**Finding the biaxial strain in the (010) plane that gives TiSi (Cmmm) a wanted Fermi velocity**

The task: find the biaxial strain in the (010) plane at which TiSi (Cmmm) has a Fermi velocity of 4.502 ×10⁵ m/s, to within 0.020 ×10⁵ m/s. Each run is an AM05 calculation in VASP. Keep in mind that runs can be done at -1.6, -0.8, 0, +0.8 and +1.6 % and nowhere in between.

Start with 0 %: the result is 4.414 ×10⁵ m/s.

Too low. To learn which way to move, we run a second time at +1.6 % and get 4.637 ×10⁵ m/s.

From the last two runs, a linear estimate puts the target at about +0.63 %. At +0.8 %, the nearest available setting, the result is 4.512 ×10⁵ m/s.

That is close enough to 4.502 ×10⁵ m/s, so we stop.